# Adjusting biaxial strain in the (11-20) plane to reach a target mean nearest-neighbour distance in ZnCdTeSe (P3m1)

The aim of this series is to determine at which biaxial strain in the (11-20) plane the mean nearest-neighbour distance of ZnCdTeSe (P3m1) reaches 2.5531 Å, within 0.0010 Å. Calculations with Stillinger-Weber in LAMMPS 22 Jul 2025 are used to answer this. The available settings are limited to 0, +0.75, +1.5 and +2.25 %, and calculations at intermediate values are not possible.

The initial run was made at +1.5 % and produced 2.5604 Å. It is established that stretching a crystal usually moves its atoms apart. Given that the value so far is too high, the next setting to examine is 0 %, and its result is 2.5470 Å.

A straight line through the last two runs reaches the target at about +0.68 %. The nearest available setting is +0.75 %, which gave 2.5535 Å. This lies within the tolerance of the target, and the search is concluded after three runs.